Data for BaSrBrN (R3m): volume per atom against strain along [0001] under uniaxial stress

For BaSrBrN (R3m), the strain along [0001] under uniaxial stress is to be found at which the volume per atom equals 26.326 Å³ to within 0.020 Å³. The question is answered by calculations with PBEsol, using VASP. No settings other than -1.2, 0, +1.2 and +2.4 % were considered in the calculations.

The first run, at 0 %, gives 26.184 Å³.

The next run used +2.4 %, which gave 26.500 Å³. This setting was chosen on the side indicated by physics, since stretching a crystal usually gives it more volume and the preceding value was too low.

The target is estimated at about +1.1 % by a straight line through the two latest runs. The nearest setting that can be used is +1.2 %, and it gives 26.337 Å³.

This value lies within the tolerance, so the search was concluded after three runs.